## On the biaxial strain in the (001) plane required for a given volume per atom in GdScO3 (Pnma)

Using LAMMPS 22 Jul 2025 and rigid-ion Morse, a series of runs was performed on GdScO3 (Pnma) to locate the biaxial strain in the (001) plane at which its volume per atom equals 13.14 Å³ within 0.02 Å³. Results can be obtained at 0, +1, +2 and +3 %, but not at intermediate or further settings.

The value obtained at 0 %, the starting point, is 12.70 Å³.

So far the value is too low. It is known that stretching a crystal usually gives it more volume. The search therefore continues with +2 %, and the result is 13.00 Å³.

From a linear estimate based on the last two runs, about +2.9 % is expected to give the target. The calculation is therefore run at +3 % and returns 13.15 Å³.

This agrees with the target of 13.14 Å³ within the tolerance, and the search ends after three runs.

All of the runs discussed so far are collected in the table below, in chronological order.

| strain (%) | volume per atom (Å³) |
|---|---|
| 0 | 12.70 |
| 2 | 13.00 |
| 3 | 13.15 |